Search over pressure for a target lattice parameter c in Co3PtSi2Ge2 (Pm)

The aim is to find the pressure for which Co3PtSi2Ge2 (Pm) has a lattice parameter c of 5.927 Å, with a tolerance of 0.006 Å. Each run is a calculation with rev-vdW-DF2 in CP2K 2026.2. Calculations are available only at the following settings: 0, 3, 6 and 12 GPa.

At 6 GPa, the first run gives 5.979 Å. Given that the value is too high and that pressure usually shortens the lattice parameters, the appropriate next setting is 12 GPa. It yields 5.927 Å. The result lies within the tolerance, and no further runs are needed.